Which of 8 crystals of two elements has a maximum zone-centre phonon frequency without LO shift of 201.7 cm⁻¹, within 20.0 cm⁻¹? We calculate the maximum zone-centre phonon frequency without LO shift for one candidate at a time with PBEsol in GPAW 26.7.0.

Earlier calculations give the volume per atom of each candidate, as listed below.

| candidate | volume per atom (Å³) |
|---|---|
| ZrCu (CsCl type) | 16.77 |
| LuH2 (fluorite) | 10.15 |
| MgAl (R-3m) | 19.10 |
| LaAg (CsCl type) | 26.49 |
| WSe2 (P4_2/mnm) | 20.90 |
| TaNb (Cmmm) | 17.60 |
| Zn2Au (I4/mmm) | 14.99 |
| GeC (P6_3mc) | 11.99 |

The search draws on earlier results for crystals of two elements, which show that a larger volume per atom mostly comes with a lower maximum zone-centre phonon frequency without LO shift.

The search begins with MgAl. Its maximum zone-centre phonon frequency without LO shift comes out at 306.1 cm⁻¹.

The result lies above the target. We move to a larger volume per atom and take WSe2 (20.90 Å³), which yields 294.8 cm⁻¹.

Too high, so we turn to LaAg, whose volume per atom of 26.49 Å³ is larger. It gives 103.5 cm⁻¹.

The search closes without a result after three runs. To reach 201.7 cm⁻¹, the crystal needs volume per atom between 20.90 Å³ and 26.49 Å³, according to the results so far and the search rule. The untried candidates all fall outside that range. Of the computed crystals, WSe2 gives the closest value, 294.8 cm⁻¹.